One at a time, candidates from 14 films with (100) faces are calculated with PBE in GPAW 26.7.0 until one shows a work function of 4.19 eV, within 0.03 eV.

Earlier calculations give the mean nearest-neighbour distance of each candidate, as listed below.

```
candidate         crystal structure                    film  mean nearest-neighbour distance (Å)
V2SeO3(100)                       –  9 Å, Se at the surface                               1.9482
WSiGe(100)                     I4mm                   8.2 Å                               2.5979
SiSn(100)                     I-4m2                  13.4 Å                               2.7543
ZrHfSi4(100)                   Pmma                   3.7 Å                               2.5001
Al2Ru(100)                   I4/mmm                   6.3 Å                               2.5510
Re2SiGe(100)                   P2_1                   4.9 Å                               2.4704
HfCo2Si2(100)                I4/mmm                   3.7 Å                               2.3264
In2BiP(100)                       –  10 Å, P at the surface                               2.7529
Ti3Pt3SiGe2(100)              I-4m2                   4.2 Å                               2.4883
Co2SiGe(100)                   C2/m                   5.8 Å                               2.3257
Sn(100)                        Imma                   8.6 Å                               3.0535
Pt2SiGe(100)                   Pmma                   7.5 Å                               2.4787
Ga3Co(100)                 P4_2/mnm                  12.5 Å                               2.3750
NiRuSiGe(100)                  P2_1                   9.4 Å                               2.4122
```

Previous results for films with (100) faces show mean nearest-neighbour distance and work function mostly moving in opposite directions, those with a larger mean nearest-neighbour distance having a smaller work function. This guides the selection. First, Ti3Pt3SiGe2(100) is calculated. Its work function comes out as 4.41 eV. The value exceeds the target, so the search moves to a larger mean nearest-neighbour distance, taking WSiGe(100) (2.5979 Å). Its result is 4.83 eV. The value for WSiGe(100) departs from the target, which the rule of thumb did not predict. The mean nearest-neighbour distance is thus not all that counts, and the search proceeds. Since the value is too high, Sn(100) is chosen next for its larger mean nearest-neighbour distance of 3.0535 Å. It yields 4.17 eV. The result agrees with 4.19 eV within the tolerance, which identifies this crystal as the one sought.